Search over biaxial strain in the (0001) plane for a prescribed band gap of GaSe (R3m)

Target: band gap of GaSe (R3m) equal to 0.958 eV, tolerance 0.030 eV. Variable: biaxial strain in the (0001) plane. Method: PBE+D3(BJ). Program: GPAW. Runs are available only at the following settings: -0.75, 0, +0.75 and +1.5 %.

The initial calculation at 0 % yields 0.787 eV. Result too low. To establish the direction, the next run is at +1.5 %: 0.439 eV. The last two results, joined by a straight line, put the target near -0.74 %. The run is made at -0.75 %, the closest available setting, and gives 0.969 eV. The tolerance is met. No further runs are made.